Runs with PBE in Quantum ESPRESSO are used to find the thickness of a film with (010) faces at which TaNbAl6 (C2/m) reaches a density of states near the Fermi level of 0.563 states/eV per atom. A deviation of up to 0.020 states/eV per atom is accepted. Calculations are available only at 3.9, 5.8, 7.7 and 9.6 Å.

Run 1 is at 9.6 Å and gives 0.450 states/eV per atom. A value that is too low came from the first run. That run used a setting at the end of the range. The remaining candidates all lie on one side. 5.8 Å comes next. The result is 0.662 states/eV per atom.

The results at 5.8 Å and 9.6 Å bracket the target. A run at 7.7 Å lies between them. It yields 0.574 states/eV per atom. The target of 0.563 states/eV per atom is reached within the tolerance. The search ends after three runs.